**What isotropic strain gives ZnS (zinc blende) the volume per atom we want?**

At which isotropic strain does the volume per atom of ZnS (zinc blende) reach 20.4 Å³, give or take 0.1 Å³? Calculations with PBE in the unnamed plane-wave code can answer that. The choice is limited to the settings that can actually be calculated, namely -2.5, -2, -1.5, -1, -0.5, 0, +0.5, +1, +2, +2.5 and +3 %.

To begin with, a run at 0 % gives 20.2 Å³. The value so far is too low. Since a stretched lattice has more volume per atom, the next setting to try is +2.5 %, which gives 21.7 Å³. Drawing a straight line through the last two results puts the target near +0.33 %. We take +0.5 %, the closest setting on offer, and get 20.5 Å³. This meets the target of 20.4 Å³ within the tolerance, so no further runs are needed. In all, the search took three runs.